### Adjusting the density of WMo4 (Fmmm) by biaxial strain in the (001) plane

For WMo4 (Fmmm), the task is to locate the biaxial strain in the (001) plane that gives a density of 11.861 g/cm³, with a tolerance of 0.020 g/cm³. The runs are done with EAM in LAMMPS. We cannot choose the setting freely, because runs are possible only at -1, 0, +1 and +2 %.

The first run, at +2 %, gives 11.734 g/cm³.

As stretching a crystal usually lowers its density, and the present value is too low, the search moves towards +1 %. With this setting we obtain 11.865 g/cm³.

Since this lies within the tolerance, no further runs are needed. In total the search took two runs.